## Tuning the density of Ga2InP3 (R3) by varying the pressure

In this example, the pressure is sought at which the density of Ga2InP3 (R3) reaches 4.431 g/cm³, within 0.010 g/cm³. The question is answered by calculations with PBEsol in GPAW. Calculations can be run only at the following settings: 0, 1.5, 3 and 4.5 GPa.

At 0 GPa, the first run gives 4.350 g/cm³.
So far the result is too low. It is known that pressure raises the density. Accordingly, 1.5 GPa is tried next, and 4.430 g/cm³ is obtained.
The target is therefore met within the tolerance, and the search ends here after two runs.